# Finding the pressure that gives HfSnPb2O6 (P4/mmm) the volume per atom we want

The question was at which pressure the volume per atom of HfSnPb2O6 (P4/mmm) reaches 12.943 Å³, within 0.030 Å³. I answered it with PBEsol calculations in VASP 6.6.1. Keep in mind that the calculations can only be done at 0, 2.5, 5 and 10 GPa.

At 0 GPa, the first result was 13.635 Å³. With the current value too high, and given that pressure lowers the volume per atom, the sensible next step was 2.5 GPa. It produced 13.447 Å³.

A linear estimate from the last two runs gives about 9.2 GPa. Running at 10 GPa, the nearest setting available, gave 12.960 Å³. Since that falls inside the tolerance, no further runs were needed. In total it took three runs.